## Finding the biaxial strain in the (0001) plane at which Si3Ge3N8 (P-6) reaches a target strain normal to the plane

Here is how I found the biaxial strain in the (0001) plane at which Si3Ge3N8 (P-6) has a strain normal to the plane of -0.816 %, to within 0.090 %. All runs were done with PBEsol in VASP. Bear in mind that the calculations can be set up at -2, -1, +1 and +2 % and at no other settings.

To begin with I tried -1 %, which gave 0.463 %.

The value so far was too high, and since a crystal that is stretched in a plane usually gets thinner across it, the next setting had to lie on the side that corrects this. I chose +2 %, which gave -0.807 %. Since this lies within the tolerance, the search was complete after two runs.